# Search over pressure for a set width of the top valence band in CdSe (zinc blende)

At what pressure does the width of the top valence band of CdSe (zinc blende) reach 2.66 eV, within 0.06 eV? Calculations with LDA in the unnamed plane-wave code answer this. Only -2, -1, 0, 0.9, 2.1, 4.5, 9, 15, 22.5 and 30 GPa can be used as settings.

The first run, at 0 GPa, gives 2.41 eV. This is too low. One run does not show which way to go, so a second run is made at 9 GPa. It gives 2.90 eV. A straight line through the last two runs reaches the target at about 4.59 GPa. The nearest available setting is 4.5 GPa. It gives 2.68 eV. The result meets the target within the tolerance. No further runs are needed.